The formation energy of 13 crystals that contain cadmium is calculated one by one with LDA (Quantum ESPRESSO) until one reaches −1.7272 eV/atom within 0.0700 eV/atom.

Mean atomic mass of each candidate, already known:

```json
[
  {"candidate": "Al2Cd3SiO8 (Cm)", "mean atomic mass (u)": 39},
  {"candidate": "In2Cd3SiO8 (Cm)", "mean atomic mass (u)": 52},
  {"candidate": "Cd4HgRh2Si (R3m)", "mean atomic mass (u)": 111},
  {"candidate": "MgZn3CdS5 (R3m)", "mean atomic mass (u)": 49},
  {"candidate": "Ba3ZnCd2 (P-3m1)", "mean atomic mass (u)": 117},
  {"candidate": "MgCd (R-3m)", "mean atomic mass (u)": 68},
  {"candidate": "Cd3Hg2Te3S2 (Cm)", "mean atomic mass (u)": 119},
  {"candidate": "Zn3CdTe2SeS (P3m1)", "mean atomic mass (u)": 84},
  {"candidate": "MgCdPbO4 (Imma)", "mean atomic mass (u)": 58},
  {"candidate": "Cs2CdSe2O6 (R-3m)", "mean atomic mass (u)": 57},
  {"candidate": "Rb2CdSe2O6 (R-3m)", "mean atomic mass (u)": 49},
  {"candidate": "MgZn2CdO4 (Pm)", "mean atomic mass (u)": 41},
  {"candidate": "Cd2TeSe (P-4m2)", "mean atomic mass (u)": 108}
]
```

Earlier results for crystals that contain cadmium show that a higher mean atomic mass mostly goes with a higher formation energy. This guides the choice of candidates here.

Start with Zn3CdTe2SeS: −0.4566 eV/atom.

Too high, so the search moves to a lower mean atomic mass. Al2Cd3SiO8, with 39 u, gives −2.2543 eV/atom.

From the last two results, linearly, target at mean atomic mass ≈ 52 u. In2Cd3SiO8 comes closest with 52 u and gives −1.6613 eV/atom.

Accepted as the crystal looked for. Total: three runs.